Which of 8 crystals that contain antimony has a formation energy of -0.82 eV/atom, within 0.06 eV/atom? The formation energy is calculated with PBE in Quantum ESPRESSO for one candidate at a time.

Each candidate's mean atomic mass is known in advance and appears in the following table.

```
candidate,structure,mean atomic mass (u)
Mn2BiSbO6,Cm,53.7
LiTi2SbO6,R3,32.0
Bi3Sb,Cm,187.2
Hf6BiSb,P-6m2,175.2
AlGaSbAs,P3m1,73.3
LuScBiSb,R3m,137.7
AgSbSe2,P3m1,96.9
Ga7SbAs3N3,R3m,62.6
```

Within crystals that contain antimony, earlier results link a higher mean atomic mass to a higher formation energy in most cases. The candidates are chosen accordingly.

The search starts with LiTi2SbO6, whose formation energy comes out as -2.41 eV/atom.

The result lies below the target. The search therefore moves to LuScBiSb, whose mean atomic mass is higher at 137.7 u, and obtains -0.85 eV/atom.

The crystal therefore meets the requirement, and no further candidate is examined.